Screening crystals of space group Amm2 by longitudinal speed of sound

We search 14 crystals of space group Amm2 for one with a longitudinal speed of sound of 3.6 km/s, within 0.2 km/s, and calculate the longitudinal speed of sound with PET-MAD-S 1.6 in UPET for one candidate at a time.

Earlier calculations give the mean nearest-neighbour distance for each candidate, as the table lists.

\begin{tabular}{lr}
\hline
candidate & mean nearest-neighbour distance (Å) \\
\hline
ZrPN3 & 1.74 \\
Zn4TeSe3 & 2.48 \\
In3Ag7Au2 & 2.90 \\
SiGe4SnPb2 & 2.56 \\
ZrTi2WSi8 & 2.50 \\
TaWSi2Ge2 & 2.67 \\
Cs4LiAgBi2 & 3.36 \\
Ca2ZnAg & 2.93 \\
Al2Ga2SbAs3 & 2.49 \\
AlInB2P4 & 2.14 \\
Li3AgPd2H4 & 1.84 \\
Sc4Zr2VTe2 & 2.87 \\
PdPtGe & 2.52 \\
ZrTiGe2 & 2.66 \\
\hline
\end{tabular}

The choice follows a trend from earlier results for crystals of space group Amm2: where the mean nearest-neighbour distance is larger, the longitudinal speed of sound is mostly lower.

1. Our first calculation, for ZrPN3, yields a longitudinal speed of sound of 8.5 km/s.
2. We are above the target and move to a larger mean nearest-neighbour distance: Ca2ZnAg, at 2.93 Å, yields 3.8 km/s.

This is the crystal in question, and the search ends after two runs.